Screening crystals of space group P-6m2 that contain nitrogen by longitudinal speed of sound

Which of 8 crystals of space group P-6m2 that contain nitrogen has a longitudinal speed of sound of 5.850 km/s, to within 0.070 km/s? We calculate the longitudinal speed of sound one candidate at a time with PET-MAD-S 1.6 in UPET. Below, each candidate is shown with its mean atomic mass, which is known beforehand.

| candidate | mean atomic mass (u) |
|---|---|
| ZrMoN2 | 53.80 |
| TiNb2MoN4 | 48.21 |
| TiW2CN2 | 75.93 |
| HfMoN2 | 75.61 |
| TiMoN2 | 42.96 |
| Ta2WCN2 | 97.63 |
| Sc2TaNbN4 | 52.47 |
| Ta2NbN3 | 82.80 |

For crystals of space group P-6m2 that contain nitrogen, earlier results suggest that as the mean atomic mass rises, the longitudinal speed of sound tends to fall. That helps in choosing which candidate to try. We start with TiMoN2, which gives 7.962 km/s. Since the value is too high, we move to Ta2NbN3, which has a higher mean atomic mass (82.80 u). The result is 6.688 km/s. The result is above the target. Next is Ta2WCN2, with a higher mean atomic mass of 97.63 u, which gives 5.893 km/s. The search ends here, since this crystal is the one sought.